This page records a search for the thickness of a film with (100) faces that gives TiCu (P4/nmm) a density of states near the Fermi level of 1.12 states/eV per atom, within 0.01 states/eV per atom. All runs were made with PBE in GPAW 26.7.0. Runs may be carried out at 4.7, 6.2, 7.8 and 9.4 Å, and at no other settings.

The first run is made at 9.4 Å, and 0.88 states/eV per atom is obtained. Too low a value was returned by the first run, made at an extreme setting. This left settings on a single side, of which 7.8 Å was taken next. It gave 1.01 states/eV per atom. The search is continued in the same direction, to 4.7 Å. This gives 1.16 states/eV per atom. The target lies between the results at 4.7 Å and 7.8 Å, so 6.2 Å is tried next. It gives 1.12 states/eV per atom. This result is accepted, as it falls within the tolerance of the target. The search required four runs.